Candidates are drawn from 13 hydrogen interstitials, and for each in turn the defect formation energy is calculated with PBEsol in the unnamed plane-wave code. The aim is a value of 1.583 eV, within 0.080 eV.

The following table gives, for each candidate, the maximum shift of a host atom as found in earlier calculations.

```json
[
  {"candidate": "YNbO4", "crystal structure": "P2/c", "defect": "H interstitial, cell of 25 atoms", "max. shift of a host atom (Å)": 0.2},
  {"candidate": "Si2GeSnO8", "crystal structure": "Imm2", "defect": "H interstitial, cell of 37 atoms", "max. shift of a host atom (Å)": 0.3},
  {"candidate": "Ti", "crystal structure": "fcc", "defect": "H interstitial, cell of 37 atoms", "max. shift of a host atom (Å)": 0.0},
  {"candidate": "ZnTe", "crystal structure": "zinc blende", "defect": "H interstitial, cell of 33 atoms", "max. shift of a host atom (Å)": 1.0},
  {"candidate": "Zn3Al2SnO8", "crystal structure": "Cm", "defect": "H interstitial, cell of 29 atoms", "max. shift of a host atom (Å)": 0.4},
  {"candidate": "TiSiGe", "crystal structure": "Fdd2", "defect": "H interstitial, cell of 37 atoms", "max. shift of a host atom (Å)": 0.2},
  {"candidate": "MgNb2S4", "crystal structure": "Pnnm", "defect": "H interstitial, cell of 29 atoms", "max. shift of a host atom (Å)": 0.1},
  {"candidate": "Ba2TiNbO6", "crystal structure": "P4/mmm", "defect": "H interstitial, cell of 31 atoms", "max. shift of a host atom (Å)": 0.1},
  {"candidate": "Co9Ge4B2", "crystal structure": "I-42m", "defect": "H interstitial, cell of 31 atoms", "max. shift of a host atom (Å)": 0.2},
  {"candidate": "Sc2AlIn2N5", "crystal structure": "R3m", "defect": "H interstitial, cell of 41 atoms", "max. shift of a host atom (Å)": 0.4},
  {"candidate": "Nb2Cr2CN", "crystal structure": "P2_1/m", "defect": "H interstitial, cell of 25 atoms", "max. shift of a host atom (Å)": 0.1},
  {"candidate": "Ir3SnO8", "crystal structure": "P2/m", "defect": "H interstitial, cell of 25 atoms", "max. shift of a host atom (Å)": 0.3},
  {"candidate": "NbMoN2", "crystal structure": "P-6m2", "defect": "H interstitial, cell of 37 atoms", "max. shift of a host atom (Å)": 0.1}
]
```

Within hydrogen interstitials, earlier work shows that a higher defect formation energy is mostly found together with a larger maximum shift of a host atom, and candidates are chosen accordingly.

The first calculation, for the H interstitial in Sc2AlIn2N5, yields 1.892 eV. The result exceeds the target. The next candidate is therefore the H interstitial in Si2GeSnO8, whose maximum shift of a host atom is smaller at 0.3 Å, and it yields 1.883 eV. The value lies above the target, so the H interstitial in YNbO4, whose maximum shift of a host atom of 0.2 Å is smaller, is calculated next, giving 1.589 eV. The result falls within the tolerance of the target, so this is the crystal being sought.